In this part I wanted to find out which of 8 crystals of space group P-62m that contain platinum has a density of states near the Fermi level of 0.68 states/eV per atom, within 0.04 states/eV per atom. I calculated the density of states near the Fermi level for one candidate at a time with LDA in VASP 6.6.1. The table below lists the mean nearest-neighbour distance of each candidate, taken from earlier calculations.

```
candidate  mean nearest-neighbour distance (Å)
YInPt                                     2.83
PdPtSi                                    2.43
CeInPt                                    2.86
YGaPt                                     2.73
YMgPt                                     2.80
Pt5Mo                                     2.73
Pt6SiGe2                                  2.46
GaPt2                                     2.61
```

Earlier results for crystals of space group P-62m that contain platinum show that those with a larger mean nearest-neighbour distance mostly have a higher density of states near the Fermi level. I used this to guide my choice.

I began the search with YMgPt and obtained 0.75 states/eV per atom.

The value was too high. I therefore picked YGaPt, with a smaller mean nearest-neighbour distance of 2.73 Å, and got 0.66 states/eV per atom.

This crystal matches the target of 0.68 states/eV per atom within the tolerance, which ended my search.